Using MACE-MPA-0 in MACE 0.3.16, the Debye temperature was calculated for one candidate at a time, to find which of 9 crystals that contain iron reaches 658.3 K, within 10.0 K. Below, each candidate is listed with its mean nearest-neighbour distance as found in earlier calculations.

\begin{tabular}{lrr}
\hline
candidate & structure & mean nearest-neighbour distance (Å) \\
\hline
Fe3Co2 & C2/m & 2.4596 \\
Fe3NiB2 & Fmm2 & 2.1456 \\
Sc3ZrHf2FeTe2 & Amm2 & 2.8188 \\
Fe2Ni3Au3 & P-4m2 & 2.6496 \\
FeCo2Ni2 & C2/m & 2.4811 \\
Fe3CoNi5Pd3 & Pmm2 & 2.5589 \\
FeNi3Si4 & R3 & 2.3248 \\
FePdPt2 & Pmmm & 2.7610 \\
Mn3FeGe4 & R3 & 2.3981 \\
\hline
\end{tabular}

Within crystals that contain iron, the mean nearest-neighbour distance and the Debye temperature have mostly moved in opposite directions in earlier results: a larger mean nearest-neighbour distance, a lower Debye temperature. That helps decide where to look. The search begins with FeCo2Ni2, which gives 473.9 K. That is too low, so a crystal with a smaller mean nearest-neighbour distance comes next: Fe3NiB2, with a mean nearest-neighbour distance of 2.1456 Å. It gives 651.5 K. The search is finished: this is the crystal that was sought, found after two runs.